## How to find the uniaxial strain along z that gives ZnSiP2 (chalcopyrite) a wanted pressure

Using PBE in the unnamed code, we calculate the pressure of ZnSiP2 (chalcopyrite) at several settings of the uniaxial strain along z, looking for the one that gives 2.0 GPa within 0.1 GPa. Runs are available at -3, -2.25, -1.5 and -0.75 % and at no other settings.

We start at -0.75 % and get 0.7 GPa.

Our current value is too low. Because stretching a crystal lowers the pressure in it, the next run uses -1.5 %, and the result is 1.3 GPa.

A straight line through the last two runs reaches the target at about -2.38 %. The nearest available setting is -2.25 %, which gives 2.0 GPa.

This result is close enough to the target, so the search stops after three runs.